This search asks at which pressure the volume per atom of BaTi2PbO6 (Amm2) reaches 11.3 Å³, within 0.1 Å³. PET-MAD-S 1.6 calculations in UPET answer it. The data set contains runs at 0, 5, 10 and 20 GPa only.

The search begins at 5 GPa, which gives 12.3 Å³.
So far the result is too high. Because pressure lowers the volume per atom, the next run uses 20 GPa and obtains 11.3 Å³.
The result is close enough to the target, and no further run is needed.